### Searching crystals that contain silicon for a desired minimum direct gap

Using MS2 in VASP 6.6.1, we went through 14 crystals that contain silicon one candidate at a time, looking for one with a minimum direct gap of 5.79 eV, within 0.20 eV. The crystal structures had been relaxed with PBEsol before these calculations. The mean atomic mass is already known for every candidate and is listed below.

| candidate | mean atomic mass (u) |
|---|---|
| Y2Si2O7 (C2/m) | 31.5 |
| HfSi3C4 (P-4m2) | 38.8 |
| Hf2SiN4 (Cc) | 63.0 |
| ZrHfSi2O8 (I-4m2) | 37.8 |
| Si4SnC5 (I-4) | 29.1 |
| TiSi3O8 (C2) | 21.7 |
| Ru2Si3 (P-4c2) | 57.3 |
| Si3Ge4Sn (P3m1) | 61.7 |
| TiSiO4 (P6_3mc) | 23.3 |
| Ge2SiN4 (P2_1/m) | 32.8 |
| HfSiO4 (P2) | 45.1 |
| SiGe (wurtzite) | 50.4 |
| Si3GeO8 (C2) | 23.7 |
| SiO2 (Cmce) | 20.0 |

Earlier work on crystals that contain silicon shows that their mean atomic mass and minimum direct gap mostly move in opposite directions: a higher mean atomic mass tends to mean a smaller minimum direct gap. This informs our choice.

Calculating TiSiO4 first, we find a minimum direct gap of 4.49 eV.

The result falls short of the target, which points to a lower mean atomic mass. We therefore take SiO2 (20.0 u) and obtain 5.83 eV.

That result lies within the tolerance, which makes this crystal the one sought. The search took two runs in total.